The search covers 11 crystals of two elements. The goal is a band gap of 1.2 eV within 0.1 eV, calculated for each candidate in turn with PBEsol+D3(BJ) in PySCF. All calculations use geometries relaxed beforehand with r2SCAN. The mean atomic mass is known for all candidates and appears in the following table.

| candidate | structure | mean atomic mass (u) |
|---|---|---|
| KBr | rock salt | 59.5 |
| K3Sb | Fm-3m | 59.8 |
| ZnTe | P6_3mc | 96.5 |
| InP | zinc blende | 72.9 |
| SiC | zinc blende | 20.0 |
| NaBr | rock salt | 51.4 |
| Ga2Te5 | I4/m | 111.1 |
| BaO | rock salt | 76.7 |
| InSb | zinc blende | 118.3 |
| CdCl2 | Pnnm | 61.1 |
| CdCl2 | Pbcn | 61.1 |

Among crystals of two elements, those with a higher mean atomic mass mostly have a smaller band gap in earlier results, and this guides our choice.

You start with SiC, which gives 1.4 eV. Since the value exceeds the target, NaBr comes next, with a higher mean atomic mass of 51.4 u. It gives 4.0 eV. Contrary to the rule, NaBr moves away from the target. So the mean atomic mass is only part of the picture, and the search goes on. Since the value exceeds the target, InSb comes next, with a higher mean atomic mass of 118.3 u. It gives 0.0 eV. A straight line through the two latest results reaches the target at a mean atomic mass of about 98.2 u. The best match left is ZnTe (96.5 u), and it yields 1.2 eV. The value is close enough to 1.2 eV, so this crystal is the answer.